Which of the 12 crystals of space group P3m1 has a minimum direct gap of 0.500 eV? A result within 0.070 eV is accepted, and the minimum direct gap is obtained for each candidate separately from WC calculations in ABINIT. The calculations were performed on structures previously relaxed with PBE. The following table gives the known mean atomic mass of every candidate.

\begin{tabular}{lr}
\hline
candidate & mean atomic mass (u) \\
\hline
GeSn2Te2Se & 107.37 \\
Si4SnC5 & 29.11 \\
CaTiSO2 & 30.40 \\
AlInAs2 & 72.91 \\
CaZnO2 & 34.36 \\
TiSiC2 & 24.99 \\
ScAlAs2 & 55.45 \\
MgZnO2 & 30.42 \\
Na3Li3Sb2 & 41.66 \\
GaAlAs2 & 61.64 \\
AlBAs2 & 46.91 \\
CaTiSeO2 & 39.78 \\
\hline
\end{tabular}

Earlier results for crystals of space group P3m1 show that those with a higher mean atomic mass mostly have a smaller minimum direct gap. This is used to guide the choice of the next candidate. A first calculation is made for CaTiSO2, giving 1.903 eV. Since the result exceeds the target, the next candidate should have a higher mean atomic mass. AlInAs2 is chosen (72.91 u), and 0.262 eV is obtained. Drawing a straight line through the two most recent results places the target near a mean atomic mass of 66.74 u. The candidate closest to this is GaAlAs2 (61.64 u), which yields 0.491 eV. This crystal meets the target within the tolerance, and no further candidates are examined after three runs.